### Tuning the volume per atom of CaCu2O2 (I4_1/amd) by pressure

For CaCu2O2 (I4_1/amd), we look for the pressure that gives a volume per atom of 13.26 Å³ within 0.20 Å³. The volume per atom is calculated with PBE, using VASP. Runs can be done at 0, 5, 10, 15 and 20 GPa, and at no other setting.

Run 1 is at 0 GPa and gives 13.65 Å³. The next run uses 10 GPa and gives 12.19 Å³. This choice follows from two facts: the value so far is too high, and pressure lowers the volume per atom.

A straight line through the last two runs reaches the target at about 2.7 GPa. The nearest available setting is 5 GPa, and it gives 12.80 Å³. The target of 13.26 Å³ lies between the results of 0 GPa and 5 GPa. These two settings are neighbours, so there is nothing left to try between them, and neither result is within the tolerance. The closer result belongs to 0 GPa, at 13.65 Å³. By linear interpolation, the target would be reached at about 2.3 GPa.

Here are all the runs from the steps above, in the order in which they were made.

| pressure (GPa) | volume per atom (Å³) |
|---|---|
| 0 | 13.65 |
| 10 | 12.19 |
| 5 | 12.80 |